# Picking a crystal by density from among crystals of space group P4mm

Our goal is to find, among 10 crystals of space group P4mm, a crystal with a density of 7.106 g/cm³, to within 0.300 g/cm³. The density is calculated with MACE-MPA-0 in MACE, one candidate at a time.

We don't have to calculate the mean atomic mass. It is already known for all candidates:

\begin{tabular}{lr}
\hline
candidate & mean atomic mass (u) \\
\hline
Ta4CBr & 136 \\
TiNbPb2O6 & 65 \\
ZrTi2NbN4 & 42 \\
HfFeCoNi & 88 \\
LiNbO3 & 30 \\
TiAlNiRu & 59 \\
ZrMnInAu & 114 \\
K2Ca2SbAs & 59 \\
Zr2TiVN4 & 42 \\
TiTaCoRu & 97 \\
\hline
\end{tabular}

To choose the next candidate, we lean on earlier results for crystals of space group P4mm, which show that those with a higher mean atomic mass mostly have a higher density.

Starting with LiNbO3, the density is 3.657 g/cm³.

This is below the target. The next crystal is TiNbPb2O6, whose mean atomic mass of 65 u is higher. It gives 7.831 g/cm³.

The result exceeds the target. The next choice, TiAlNiRu, has a lower mean atomic mass of 59 u and gives 7.201 g/cm³.

That settles it: this is the crystal we were looking for, found after three runs.